## A target electron affinity among films that contain gallium

Calculations with MS2 in GPAW 26.7.0 are used to find which of 15 films that contain gallium has an electron affinity of 4.46 eV, within 0.06 eV. They are made for one candidate at a time. All crystal structures were first relaxed with a different method, namely PBEsol, and then used in these calculations.

Earlier calculations give the band gap of every candidate. These values are collected in the following table.

| candidate | crystal structure | film | band gap (eV) |
|---|---|---|---|
| Al2GaP3(11-20) | P3m1 | 3.9 Å | 2.468 |
| GaAlAs2(11-20) | R3m | 8.0 Å | 1.259 |
| Ga2PN(11-20) | R3m | 5.3 Å | 0.946 |
| AlGaO3(10-11) | R-3 | 8.1 Å | 3.122 |
| Al2Ga5N7(110) | – | 11 Å, Al at the surface | 1.854 |
| GaAs(110) | – | 8 Å, As at the surface | 1.159 |
| GaN(110) | – | 11 Å, Ga at the surface | 1.741 |
| Ga3AsP2(100) | I-4m2 | 3.9 Å | 1.971 |
| GaIn3As2P2(010) | Cm | 10.4 Å | 1.051 |
| GaIn2N3(110) | – | 11 Å, Ga at the surface | 0.474 |
| Ga2AsP(110) | – | 8 Å, P at the surface | 1.294 |
| Al2Ga2GeO8(001) | C2/m | 7.6 Å | 1.640 |
| AlGa2As2N(100) | I-4m2 | 3.7 Å | 0.630 |
| GaP(110) | zinc blende | 5.8 Å | 0.548 |
| GaAlP2(11-20) | R3m | 7.7 Å | 1.601 |

Earlier results for films that contain gallium show that those with a larger band gap mostly have a smaller electron affinity. This guides the choice of the next candidate.

Starting with GaIn2N3(110), we find an electron affinity of 5.18 eV. To bring the value down, we move to a larger band gap and take GaAlP2(11-20), at 1.601 eV. The calculation gives 4.28 eV. The two latest results, taken on a straight line, point to a band gap of roughly 1.376 eV. We choose Ga2AsP(110), whose band gap of 1.294 eV is the nearest remaining, and obtain 4.14 eV. Against expectation, Ga2AsP(110) ends up further from the target. The band gap is a guide, not a law, and the search continues. To bring the value up, we move to a smaller band gap and take Ga2PN(11-20), at 0.946 eV. The calculation gives 4.43 eV. Since the result is within the tolerance, the search has found its crystal.